Calculations with PBEsol in VASP determine which pressure brings the lattice parameter c of Ru (hcp) to 4.2236 Å, within 0.0020 Å. For this search, runs are limited to 0, 2.5, 5 and 10 GPa.

At 0 GPa, the first calculation yields 4.2425 Å.

So far the result is too high. It is known that pressure usually shortens the lattice parameters. The next setting is therefore 5 GPa, and it yields 4.2247 Å. The value is within the tolerance. The search ends.